**Searching films that contain oxygen for a given ionisation energy**

We search 11 films that contain oxygen for an ionisation energy of 6.7 eV, allowing 0.2 eV. The candidates are calculated one after another with PBEsol, using VASP. For each candidate the mean nearest-neighbour distance is already known from earlier calculations:

| candidate | crystal structure | film | mean nearest-neighbour distance (Å) |
|---|---|---|---|
| GeO2(0001) | P3_121 | 9.5 Å | 1.7432 |
| NaTaO3(001) | Pnma | 10.9 Å | 1.9929 |
| MgZnO2(11-20) | R-3m | 7.5 Å | 2.0374 |
| ZrTiO4(001) | C2/m | 21.7 Å | 1.9306 |
| BaGeO3(001) | P2_12_12_1 | 6.4 Å | 1.9288 |
| SiO2(100) | P2_1 | 4.4 Å | 1.6333 |
| Bi2O3(0001) | R-3c | 9.2 Å | 2.1907 |
| ZrSiO4(110) | I4_1/amd | 4.7 Å | 1.7306 |
| Al2O3(001) | C2/m | 10.9 Å | 1.7665 |
| LiTaO3(11-20) | R3c | 5.1 Å | 1.8665 |
| Ba2SnO4(001) | – | 13 Å, Ba at the surface | 2.2567 |

Among films that contain oxygen, a larger mean nearest-neighbour distance mostly goes with a lower ionisation energy, according to earlier results. We use this to choose the next candidate.

First, Bi2O3(0001) is calculated. The result is 4.0 eV.

The result is below the target. We therefore turn to a crystal with a smaller mean nearest-neighbour distance, namely LiTaO3(11-20) (1.8665 Å), and obtain 6.3 eV.

From a straight line through the two latest results, we expect the target near a mean nearest-neighbour distance of 1.8101 Å. The nearest remaining candidate is Al2O3(001), with 1.7665 Å, which gives 6.6 eV.

Its value matches the target of 6.7 eV within the tolerance, and the search stops after three runs.